We look for the biaxial strain in the (001) plane that brings the maximum zone-centre phonon frequency without LO shift of ZrHfO4 (P-4m2) to 630 cm⁻¹, to within 3 cm⁻¹, calculating with SevenNet-0+D3(BJ) in SevenNet. The settings available for the runs were -2, -1, 0, +1 and +2 %, and no others.

We start at −2 %, which gives 674 cm⁻¹. Our first run used the outermost setting there is, and the value it gave is too high. That leaves just one side to explore, so we move on to −1 %, which yields 657 cm⁻¹. A linear estimate from the last two runs puts the target near +0.6 %, so we run at +1 %, the closest setting available, and get 631 cm⁻¹. With this result inside the tolerance, we can stop the search.